Which of 11 crystals that contain zinc has a volume per atom of 10.848 Å³, to within 0.500 Å³? The volume per atom is calculated for one candidate after another with optB88-vdW in CP2K. Known values of mean atomic mass for the candidates are collected below.

```
candidate   structure  mean atomic mass (u)
ZnCu2SiSe4        I-4                  67.1
ZnSiN2            R3m                  30.4
HfZnCu2S4       I-42m                  62.4
ZnPt        CsCl type                 130.2
Zn2SiGeP4         I-4                  44.4
ZnPbTe2         P-6m2                 131.9
ZnCu2PbS4       I-42m                  66.0
ZnHgSn2O6          R3                  59.9
MgZnSe2        P4/mmm                  61.9
ZnHgSn2O4        P4mm                  70.9
ZnAg2SiSe4        I-4                  78.1
```

Among crystals that contain zinc, a higher mean atomic mass has mostly gone with a larger volume per atom in earlier results, and the choice here follows this. The search begins with ZnCu2PbS4, which gives 21.728 Å³. Since the result is too high, ZnSiN2 is chosen next for its lower mean atomic mass of 30.4 u, and it gives 10.812 Å³. That matches 10.848 Å³ closely enough, so the search stops after two runs.